We searched for the biaxial strain in the (001) plane at which CdAg2 (I4/mmm) had a strain normal to the plane of 2.27 %, allowing a deviation of 0.20 %. All runs used vdW-DF-cx in SIESTA. We restricted ourselves to -1.5, -0.75, +0.75 and +1.5 %, because no calculations could be carried out at any other setting.

We began with a run at -0.75 %, which gave 0.96 %. We were too low at this stage. Since a crystal that is stretched in a plane usually gets thinner across it, we moved to -1.5 %, on the side that should correct this. That run gave 2.23 %. This result was within the tolerance. At -1.5 %, the value was 2.23 %, close enough to 2.27 %, after two runs.